**A target maximum zone-centre phonon frequency without LO shift among crystals of four elements**

Among 11 crystals of four elements, I searched for one whose maximum zone-centre phonon frequency without LO shift is 596.36 cm⁻¹ to within 30.00 cm⁻¹. Each candidate was calculated separately with PET-OMAD-S in UPET. The table below gives the volume per atom of each candidate, taken from earlier calculations.

\begin{tabular}{lr}
\hline
candidate & volume per atom (Å³) \\
\hline
KSr2AsI2 (P-6m2) & 36.73 \\
SrMg2ZnIn (I4mm) & 25.28 \\
Ba2YTaO6 (Fm-3m) & 14.92 \\
RbLaAsCl (R3m) & 32.52 \\
Sc2CuGeN4 (P-6m2) & 12.01 \\
MgAl2Se2S2 (I4\_1md) & 20.29 \\
Al2GaIn2Sb5 (Cm) & 31.05 \\
Na3Cu3AsN (Pmmm) & 25.71 \\
MgZnCdTe3 (P6\_3mc) & 31.83 \\
ZnInAsTe (R3m) & 28.20 \\
Li2TaAsO6 (R-3) & 9.71 \\
\hline
\end{tabular}

Earlier results for crystals of four elements show that those with a larger volume per atom mostly have a lower maximum zone-centre phonon frequency without LO shift. I use this to guide the choice. I started with KSr2AsI2 and obtained 190.69 cm⁻¹. The result is below the target. Next came SrMg2ZnIn, with a smaller volume per atom of 25.28 Å³, which gave 228.77 cm⁻¹. Since the value falls short of the target, I took Sc2CuGeN4, whose volume per atom is smaller at 12.01 Å³. The result was 613.79 cm⁻¹. That matches the target of 596.36 cm⁻¹ within the tolerance, so this is the crystal I was after.